We want to know at which pressure the maximum zone-centre phonon frequency without LO shift of CoSi2 (fluorite) comes to 337.67 cm⁻¹, allowing 3.00 cm⁻¹ either way. MACE-MPA-0 calculations in MACE will tell us. You can only run the calculation at the following settings: 0, 5, 10, 15 and 20 GPa.

Our first run is at 0 GPa. The result is 315.59 cm⁻¹. Our first run sat at the end of the range of settings, and its value came out too low. Only settings on one side remain, so we try 10 GPa next, which gives 344.73 cm⁻¹. We know the target lies between the results at 0 GPa and 10 GPa. So we calculate at 5 GPa, between these two, and obtain 331.63 cm⁻¹. None of the available settings works. The results for the neighbouring settings 5 GPa and 10 GPa lie on either side of 337.67 cm⁻¹, each outside the tolerance. The best we can offer is 5 GPa, at 331.63 cm⁻¹. A straight line between the two results gives about 7.3 GPa for the target.